Calculations with LDA in CP2K are used to search 16 crystals of three elements for one with a minimum direct gap of 0.59 eV, within 0.10 eV. Only one candidate is calculated at a time. The geometries were taken from an earlier relaxation carried out with PBE. Values of mean atomic mass, already available for all candidates, are listed here.

```json
[
  {"candidate": "La2MgO4 (I4/mmm)", "mean atomic mass (u)": 52.3},
  {"candidate": "Cu3Ag3N2 (P-4m2)", "mean atomic mass (u)": 67.8},
  {"candidate": "ScGa2N3 (P6_3mc)", "mean atomic mass (u)": 37.7},
  {"candidate": "Cs2SnCl6 (Fm-3m)", "mean atomic mass (u)": 66.4},
  {"candidate": "ZnSO4 (Pnma)", "mean atomic mass (u)": 26.9},
  {"candidate": "Al3SbP2 (Cc)", "mean atomic mass (u)": 44.1},
  {"candidate": "Sc2GaN3 (C2/m)", "mean atomic mass (u)": 33.6},
  {"candidate": "VGaC2 (P3m1)", "mean atomic mass (u)": 36.2},
  {"candidate": "Al3GaO6 (Cm)", "mean atomic mass (u)": 24.7},
  {"candidate": "ScAlO3 (R32)", "mean atomic mass (u)": 24.0},
  {"candidate": "Cu2HgI4 (I-42m)", "mean atomic mass (u)": 119.3},
  {"candidate": "Na4H3F (P4/mmm)", "mean atomic mass (u)": 14.2},
  {"candidate": "LaScO3 (Pnma)", "mean atomic mass (u)": 46.4},
  {"candidate": "Mg3ZnO4 (P2/m)", "mean atomic mass (u)": 25.3},
  {"candidate": "Zn6Te5S (Cm)", "mean atomic mass (u)": 88.5},
  {"candidate": "AlInO3 (P6_3/mmc)", "mean atomic mass (u)": 38.0}
]
```

For crystals of three elements, earlier results indicate that the minimum direct gap is mostly smaller where the mean atomic mass is higher. This trend is used in choosing the next candidate.

A first calculation is made for La2MgO4, giving 2.47 eV.

The value lies above the target. A candidate with a higher mean atomic mass is therefore needed, and Cu3Ag3N2, with 67.8 u, is calculated, giving 0.63 eV.

This crystal meets the target within the tolerance, and no further candidates are examined after two runs.